Target: a maximum zone-centre phonon frequency without LO shift of 797.7 cm⁻¹, within 30.0 cm⁻¹. Candidates: 13 crystals that contain strontium. Method: PBEsol in the unnamed plane-wave code, one calculation per candidate. Each candidate's bulk modulus is available from earlier work, summarised here:

```
candidate                  bulk modulus (GPa)
Sr2MgSb2 (Cmc2_1)                       33.17
SrZrO2 (R3m)                            75.24
CsSrI3 (cubic perovskite)               14.80
SrCuPdGe2 (I-4m2)                       86.49
SrZn3Ga (I4mm)                          59.04
Sr2MnO3 (Immm)                         101.15
SrZnF4 (Cmc2_1)                         70.51
SrAgBiSe3 (P2_1/m)                      43.55
SrMgSi (P-6m2)                          38.47
Sr2Ca2As2O (Imm2)                       52.84
SrCaNb2O6 (Fm-3m)                      191.24
SrCu2SiS4 (I-42m)                       65.83
Sr2SiGeO6 (Fm-3m)                      199.34
```

Earlier results for crystals that contain strontium show that those with a higher bulk modulus mostly have a higher maximum zone-centre phonon frequency without LO shift, which helps guide the choice. We start with Sr2MgSb2. Its maximum zone-centre phonon frequency without LO shift comes out at 253.5 cm⁻¹. The result is below the target. Moving to a higher bulk modulus, we try SrCaNb2O6 (191.24 GPa), which gives 792.2 cm⁻¹. That matches 797.7 cm⁻¹ closely enough, so this crystal is the one.